### Setting the density of Al2Pt (I4/mmm) through the biaxial strain in the (001) plane

The goal is a density of 9.002 g/cm³ for Al2Pt (I4/mmm), within 0.020 g/cm³. We look for the biaxial strain in the (001) plane that gives it. The runs use PBE in VASP 6.6.1. The catch is that runs exist for -3, -2, -1 and 0 % and for nothing in between.

Start with -1 %. The value comes out at 9.127 g/cm³. Right now we are too high. From physics, stretching a crystal usually lowers its density. So the next run should use 0 %. That run gives 8.993 g/cm³. This meets the target 9.002 g/cm³ within the tolerance. No more runs are needed.